**Selecting from crystals that contain cobalt by density**

The question here is which of 14 crystals that contain cobalt has a density of 8.10 g/cm³, within 0.30 g/cm³. The density was calculated with r2SCAN in the unnamed code, for one candidate at a time. The table below lists the mean atomic mass of each candidate, which is already known.

\begin{tabular}{lrr}
\hline
candidate & structure & mean atomic mass (u) \\
\hline
CoCu & Amm2 & 61.2 \\
AlCo2W & P4/mmm & 82.2 \\
GaCoCuAs & Pmn2\_1 & 66.8 \\
Ga2Co3GeSn & C2/c & 72.5 \\
Be3CoO4 & I-42m & 18.7 \\
Hf3VCo4 & Im-3m & 102.8 \\
Ta3Co7Mo3 & R3m & 95.6 \\
In4CoPd & P4/mmm & 104.1 \\
ZnFe2Co4Si & P4/nmm & 55.1 \\
Ca2Co2O5 & Pbam & 30.9 \\
FeCo4Ni4 & I4/mmm & 58.5 \\
CoSO4 & Cmcm & 25.8 \\
CoPtF6 & R-3 & 46.0 \\
CoPtSi & half-Heusler & 94.0 \\
\hline
\end{tabular}

Earlier results for crystals that contain cobalt show that those with a higher mean atomic mass mostly have a higher density. We use this to guide the choice of candidates.

A first calculation for AlCo2W gives 11.38 g/cm³. This is too high, so the next candidate should have a lower mean atomic mass. We chose CoPtF6, with a mean atomic mass of 46.0 u, which gives 6.23 g/cm³. The linear estimate based on the last two results is a mean atomic mass of about 59.1 u. We therefore calculated FeCo4Ni4, whose mean atomic mass of 58.5 u is the closest among those left, and obtained 9.04 g/cm³. From the last two results, a straight line suggests a mean atomic mass of about 54.3 u. The nearest candidate still available is ZnFe2Co4Si, with 55.1 u, and its result is 8.27 g/cm³. This crystal satisfies the target of 8.10 g/cm³, which ends the search.